### Tuning the density of Ni3Si2Ge (P2_1/m) by biaxial strain in the (001) plane

The question for this entry: at which biaxial strain in the (001) plane does the density of Ni3Si2Ge (P2_1/m) reach 7.06 g/cm³, within 0.01 g/cm³? We answer it with PBEsol calculations in VASP 6.6.1. The setup allows runs at -1, 0, +1 and +2 % and at nothing in between.

The first run, at 0 %, gives 7.13 g/cm³.

The current result is too high. It helps to recall that stretching a crystal usually lowers its density. Following that, we moved to +1 %, with a result of 7.06 g/cm³. This is within the tolerance, and the search is complete after two runs.